This memo reports a search for the strain along [111] under uniaxial stress at which GaP (zinc blende) has a volume per atom of 20.640 Å³, to within 0.030 Å³. All runs use PBE in Quantum ESPRESSO. Runs are available only at -2, -1, 0, +1 and +2 %.

The first run, at 0 %, gives 20.882 Å³. At this stage the value is too high. Given that stretching a crystal usually gives it more volume, -2 % is the setting to try. It returns 20.619 Å³.

The result meets the target (20.640 Å³) within tolerance. Search complete. For reference, interpolation gives about -1.84 % as the setting for exactly 20.640 Å³.